The goal is a band gap of 6.4 eV, within 0.2 eV, among 11 crystals with the rock-salt structure. The candidates are calculated one by one with PBE+SOC in Elk 10.4.9. The crystal structures used here had been relaxed beforehand with r2SCAN.

Below, each candidate is shown with its mean atomic mass, known beforehand.

```
candidate  mean atomic mass (u)
KF                           29
RbCl                         60
NaCl                         29
SrS                          60
KI                           83
LiCl                         21
CdO                          64
PbS                         120
TlCl                        120
MgO                          20
CaS                          36
```

The choice is guided by a pattern seen in earlier results for crystals with the rock-salt structure: a higher mean atomic mass mostly comes with a smaller band gap.

A first calculation for TlCl gives a band gap of 2.3 eV.

Below target. The next choice is RbCl, with a lower mean atomic mass of 60 u. Its result is 4.9 eV.

Because the result is too low, we choose KF next, whose mean atomic mass of 29 u is lower. Its value is 6.2 eV.

This crystal meets the tolerance, and the search closes after three runs.